### Finding the biaxial strain in the (001) plane that gives CuSbSe2 (Pnma) the density I want

Which biaxial strain in the (001) plane brings the density of CuSbSe2 (Pnma) to 5.892 g/cm³, within 0.010 g/cm³, can be answered with MACE-MPA-0 calculations in MACE, and that is what was done here. Only -1.5, 0, +1.5 and +3 % are available as settings for the runs.

At 0 %, the first result is 5.818 g/cm³. Because stretching a crystal usually lowers its density, a result that is too low points toward −1.5 %. Running that setting gives 5.896 g/cm³.

That is within the tolerance of the target, so the search stops here. If the value is to be 5.892 g/cm³ exactly, interpolation between the runs gives about −1.42 %.